### The pressure at which MgSnO2 (P4mm) attains a specified lattice parameter a

This brief records a search for the pressure that brings the lattice parameter a of MgSnO2 (P4mm) to 3.7599 Å, to within 0.0020 Å, using LDA as implemented in Quantum ESPRESSO 7.5. The runs were restricted to 0, 2, 4 and 6 GPa, and no other settings can be evaluated.

The first run, at 2 GPa, gives 3.7729 Å. At this stage the result is too high. It is known that pressure usually shortens the lattice parameters. The search therefore moves to 6 GPa, where the value is 3.7476 Å.

A linear estimate from the last two results places the target near 4.1 GPa. At 4 GPa, the closest setting available, the value is 3.7588 Å. The value is sufficiently close to the target of 3.7599 Å, and the search is complete after three runs.

The table below lists all runs described above, in the order in which they were carried out.

\begin{tabular}{lr}
\hline
pressure (GPa) & a (Å) \\
\hline
2 & 3.7729 \\
6 & 3.7476 \\
4 & 3.7588 \\
\hline
\end{tabular}